This memo records a search for the biaxial strain in the (0001) plane at which Al3Pt2 (P-3m1) reaches a c-axis phonon-limited resistivity at 300 K of 10.67 μΩ cm, give or take 0.09 μΩ cm. All runs use PBEsol in the unnamed plane-wave code. The settings open to me are -3, -1.5, 0, +1.5 and +3 %. Nothing in between can be run.

The first run, at 0 %, gives 9.34 μΩ cm. That is too low, and one run does not tell me which direction to go, so I tried -1.5 % next. It gives 8.96 μΩ cm. The change went the wrong way, so the next setting is +3 %, on the opposite side. It yields 10.71 μΩ cm. This value is acceptable, and I stopped the search. For exactly 10.67 μΩ cm, interpolation between the runs gives roughly +2.91 %.